Using rSCAN in VASP, the formation energy is calculated for candidates from 10 crystals of space group Amm2 that contain oxygen in turn until one lies within 0.0700 eV/atom of −3.3203 eV/atom. For each candidate, the mean nearest-neighbour distance from earlier calculations is given below.

| candidate | mean nearest-neighbour distance (Å) |
|---|---|
| Al3InO4 | 1.9288 |
| Zr2SnPb3O9 | 2.1015 |
| AlIn3O4 | 2.0068 |
| IrWO5 | 1.8915 |
| BaTiO3 | 2.0745 |
| BaCaHf2O6 | 2.1537 |
| Hf2SnPb3O9 | 2.1004 |
| BaHf2PbO6 | 2.1652 |
| TaPb2BiO6 | 2.0699 |
| BaSrHf2O6 | 2.2264 |

The candidates are crystals of space group Amm2 that contain oxygen. For such crystals of space group Amm2 that contain oxygen, earlier results link a larger mean nearest-neighbour distance with a lower formation energy in most cases. The choice relies on this link. The first candidate is TaPb2BiO6, with a formation energy of −1.9010 eV/atom. Since the value is above the target, a crystal with a larger mean nearest-neighbour distance is chosen next. This is BaSrHf2O6 (2.2264 Å), which gives −3.7454 eV/atom. On a linear estimate, the target corresponds to a mean nearest-neighbour distance of about 2.1903 Å. Among the candidates not yet tried, BaHf2PbO6 is closest with 2.1652 Å. Its result is −3.3090 eV/atom. This is within the tolerance. The search ends after three runs with this crystal.